This entry determines, by MS-B86bl calculations in VASP, the shear strain between [110] and [001] at which ZnTe (zinc blende) attains a minimum direct gap of 1.30 eV within 0.01 eV. For this question I am restricted to runs at 0, +1.2, +2.4 and +3.6 %.

I start at 0 % and obtain 1.35 eV.

I began at an extreme setting, and the value came out too high. That leaves the settings on a single side, and of these I take +2.4 % next. The result is 1.27 eV.

Drawing a straight line through the two latest results, I expect the target at roughly +1.5 %. The nearest setting I can use is +1.2 %. It gives 1.32 eV.

Since the settings +1.2 % and +2.4 % are adjacent and bracket 1.30 eV without either coming within the tolerance, no setting satisfies the target. I take +1.2 %, with 1.32 eV, as the closest result. Linear interpolation between the two suggests about +1.7 %.